# Selection of a crystal by band gap from crystals that contain phosphorus

Target: a band gap of 0.92 eV, within 0.05 eV. Candidates: 13 crystals that contain phosphorus. Method: G0W0@PBE in ABINIT, one candidate per run. The crystal structures were relaxed beforehand with PBE. The following table gives the mean atomic mass of each candidate, known before the search.

```
candidate  structure  mean atomic mass (u)
AlIn2P3         P3m1                  58.3
LiBeP         P4/nmm                  15.6
GaAlP2          P3m1                  39.7
InP         wurtzite                  72.9
AlGaInP3        P3m1                  50.7
GaInP2          P3m1                  61.6
Al2GaP3         P3m1                  36.1
Al3AsP2         P3m1                  36.3
RbPb2PBr2      P-6m2                 115.1
AlBPN           P3m1                  20.7
RuP2            Pnnm                  54.3
GaIn2P3         P3m1                  65.4
Al2InAsP2       P3m1                  50.9
```

Among crystals that contain phosphorus, a higher mean atomic mass has mostly gone with a smaller band gap in earlier results. The search uses this as a guide.

The first candidate is GaInP2. Its band gap comes out as 1.03 eV.

The value is too high. The candidate GaIn2P3 has a higher mean atomic mass, 65.4 u, and its result is 0.96 eV.

With this result inside the tolerance, the crystal is identified and the search is complete after two runs.